Target: a lattice parameter c of 3.559 Å for CoRhAs (P-62m), within 0.003 Å. Setting: pressure. Method: MACE-MPA-0 in MACE. Calculations are available only at 0, 2, 4 and 6 GPa.

The search begins at 4 GPa, with a result of 3.539 Å.

The current result is too low. It is known that pressure usually shortens the lattice parameters. The search therefore moves to 0 GPa, which gives 3.577 Å.

The last two runs suggest, by a straight line, about 1.9 GPa. The closest setting we can use is 2 GPa. It yields 3.559 Å.

This is within the tolerance of the target, so the search stops.